This search asks which of 9 sheets that contain hafnium has an ionisation energy of 6.17 eV to within 0.03 eV. Candidates are calculated one by one with HSE06@PBE, using GPAW. The structures used here come from an earlier relaxation with PBE+D3(BJ). From earlier calculations, the candidates have the following band gaps.

| candidate | form | band gap (eV) |
|---|---|---|
| HfSn2SeS5 | single layer | 1.399 |
| ZrHfSeS3 | 2 layers | 1.629 |
| HfSe2 | 3 layers | 1.157 |
| ZrHf2Se3S3 | 3 layers | 1.399 |
| Hf2Se3S | single layer | 1.399 |
| HfS2 | 5 layers | 1.912 |
| ZrHf3Se7S | single layer | 1.312 |
| HfSn3Se8 | 2 layers | 0.809 |
| HfSnSe4 | 2 layers | 1.226 |

Earlier work on sheets that contain hafnium shows that their ionisation energies mostly grow with their band gaps, so the band gap of a candidate is a fair guide to its ionisation energy.

Our first choice is HfSe2, with a result of 5.87 eV. Too low, so we pick a larger band gap. For HfSn2SeS5, with 1.399 eV, we get 6.66 eV. A straight line through the last two points reaches the target at a band gap near 1.249 eV. The best match left is HfSnSe4, with a band gap of 1.226 eV, which gives 6.19 eV. So this is the crystal that matches the target of 6.17 eV, and the search ends.